Problem: at which pressure does the lattice parameter c of HfAl2PbO6 (P4/mmm) reach 7.4211 Å, within 0.0050 Å? We answer this with calculations using PBEsol in GPAW. Only the settings 0, 2, 4 and 6 GPa are available for the calculations.

At 0 GPa, the calculation gives 7.4569 Å.

The value so far is too high. We know that pressure usually shortens the lattice parameters. This tells us which side to search. The next setting is 2 GPa, and it gives 7.4309 Å.

The value moved toward the target without reaching it. So we go further, to 6 GPa. The result is 7.3833 Å.

The target lies between the results at 2 GPa and 6 GPa. So we try 4 GPa, which lies between them. It gives 7.4065 Å.

The settings 2 GPa and 4 GPa are neighbours. The target 7.4211 Å lies between their results. Neither result is within the tolerance, however. The closer of the two is 2 GPa, with 7.4309 Å. A straight line between the two results reaches the target at about 2.8 GPa.